## Tuning the lattice parameter c of Pt2Ge (P6_3/mmc) through the pressure

We seek the pressure at which Pt2Ge (P6_3/mmc) attains a lattice parameter c of 5.8085 Å, within 0.0100 Å, using PBEsol calculations in Quantum ESPRESSO. Calculations are, however, available only at 0, 1.5, 3, 4.5 and 6 GPa, so the answer must be drawn from these settings alone.

We begin at 0 GPa, which gives 6.0023 Å. 3 GPa is the setting taken next. The reasoning is straightforward: the value is at present too high, and pressure usually shortens the lattice parameters. At 3 GPa the calculation gives 5.9124 Å. Drawing a straight line through the two most recent results, one expects the target at roughly 6.5 GPa. At 6 GPa, the nearest available setting, the value is 5.8041 Å. The target of 5.8085 Å is thereby met to within the tolerance, and the search stops here.

The table that follows sets out all of these runs in the sequence in which they were performed.

\begin{tabular}{lr}
\hline
pressure (GPa) & c (Å) \\
\hline
0 & 6.0023 \\
3 & 5.9124 \\
6 & 5.8041 \\
\hline
\end{tabular}